Our task is to find the thickness of a film with (100) faces for which the density of states near the Fermi level of RhO2 (rutile) comes to 0.840 states/eV per atom, allowing a deviation of 0.010 states/eV per atom. The calculations are done with PBE in CP2K 2026.2. The structures themselves come from an earlier relaxation with PBEsol, not from the method used for the properties. Only a fixed set of settings is available for the runs, namely 4.5, 6.7, 8.9 and 11.2 Å.

We begin at 4.5 Å and obtain 1.062 states/eV per atom. We started at the edge of the range of settings. That result was too high, which left only the settings on one side as candidates. Of these, 6.7 Å came next, with a result of 0.915 states/eV per atom. We moved in the right direction but stopped short of the target. Going on to 11.2 Å gives 0.836 states/eV per atom. That is close enough to the target of 0.840 states/eV per atom, and no further runs were needed. In total the search took three runs.

All runs mentioned so far appear below, listed in the order they were made.

```
thickness (Å),DOS within 0.2 eV of the Fermi level (states/eV per atom)
4.5,1.062
6.7,0.915
11.2,0.836
```